## A search among crystals of three elements for a prescribed Debye temperature

From a pool of 11 crystals of three elements, one candidate at a time is calculated with SevenNet-l3i5 in SevenNet 0.13.0, with the goal of finding a Debye temperature of 329.60 K to within 20.00 K. For each candidate, the volume per atom is already available from earlier calculations and is reported below.

```
candidate  structure  volume per atom (Å³)
Sc2GaN3       I4/mmm                 11.06
Co4SiGe3          R3                 12.08
ZnAl2O4       spinel                  9.76
Cu5AuSn6       P-3m1                 20.00
Zn3CdO4           Cm                 13.48
Cu2PtRh          R3m                 13.67
ScAlAs2       P4/mmm                 19.94
ZnSiN2          P3m1                 10.78
Cd3CS           Pmmm                 21.29
GaInBi2     P4_2/nmc                 30.21
In5CuSe8       F-43m                 26.48
```

Previous results for crystals of three elements reveal an inverse correlation: those with a larger volume per atom mostly exhibit a lower Debye temperature. This informs the order of evaluation.

1. The first candidate, Sc2GaN3, gives a Debye temperature of 722.46 K.
2. Since the result lies above the target, the next candidate should have a larger volume per atom. The choice is Cd3CS (21.29 Å³), giving 165.42 K.
3. The last two results, joined by a straight line, point to a volume per atom of about 18.27 Å³. Among the candidates left, ScAlAs2 is nearest, with 19.94 Å³, and gives 311.76 K.

Agreement with 329.60 K is achieved within the tolerance, identifying this crystal as the one sought.